The aim is to find the biaxial strain in the (001) plane at which ZrHfO4 (I-4m2) has a band gap of 5.852 eV to within 0.030 eV. Each run is an HSE06@PBE calculation in GPAW. All structures were taken from an earlier relaxation with PBEsol. Calculations are available only at -1.5, 0, +1.5 and +3 %.

A first calculation at 0 % returns 6.040 eV.

The value is too high, but a single point gives no direction. At +3 % the result is 5.672 eV.

By a linear estimate, the target lies at about +1.5 %. The next run uses +1.5 %, the nearest available, and gives 5.861 eV.

That matches the target of 5.852 eV within the tolerance, and the search stops here.